InSb (zinc blende): volume per atom controlled by strain along [110] under uniaxial stress

For InSb (zinc blende), the strain along [110] under uniaxial stress is sought at which the volume per atom comes to 36.18 Å³ (within 0.03 Å³). The runs use PBE in VASP. Runs are possible only at the following settings: -2, -1, 0, +1 and +2 %.

A first run at 0 % yields 36.53 Å³.

So far the value is too high, and stretching a crystal usually gives it more volume. Hence the next run uses -2 %. Result: 36.18 Å³.

The result is close enough to 36.18 Å³, and the search is complete after two runs.